**Finding the share of Th replaced by Y that gives Th (fcc) a chosen lattice parameter a**

The task is to find the share of Th replaced by Y at which Th (fcc) has a lattice parameter a of 4.970 Å, within 0.007 Å. The calculations use PET-MAD-S 1.6 in UPET 0.3.1. Results can be obtained at 0, 25, 75 and 100 % only.

At 25 %, the first calculation gives 5.029 Å. This is too high. One run does not show which way to go, so a second run follows at 100 %. It gives 5.106 Å. The direction was wrong, so the next run is at 0 %, on the other side. It gives 4.970 Å. This is within the tolerance. The search ends.